Which of 9 crystals of space group C2/m that contain carbon has a maximum zone-centre phonon frequency without LO shift of 506 cm⁻¹, to within 4 cm⁻¹? We calculate the maximum zone-centre phonon frequency without LO shift with GFN1-xTB in tblite 0.8.0, one candidate at a time. For reference, the table below lists the bulk modulus of every candidate, taken from earlier calculations.

| candidate | bulk modulus (GPa) |
|---|---|
| Ti5C2N3 | 249.08 |
| Ti3CN2 | 246.28 |
| Ti5CN4 | 240.15 |
| Ge4C | 87.37 |
| HfV3C4 | 209.31 |
| V3CN2 | 189.09 |
| HfTi3C4 | 227.04 |
| Ti4CN3 | 243.45 |
| Ti5MoC6 | 252.93 |

Among crystals of space group C2/m that contain carbon, a higher bulk modulus has mostly gone together with a higher maximum zone-centre phonon frequency without LO shift in earlier results, and we use this to choose.

Our first choice is HfV3C4. Its maximum zone-centre phonon frequency without LO shift is 583 cm⁻¹.

To bring the value down, we pick Ge4C, whose bulk modulus of 87.37 GPa is lower. This yields 508 cm⁻¹.

This result is within the tolerance of the target value, so the search stops, having needed two runs.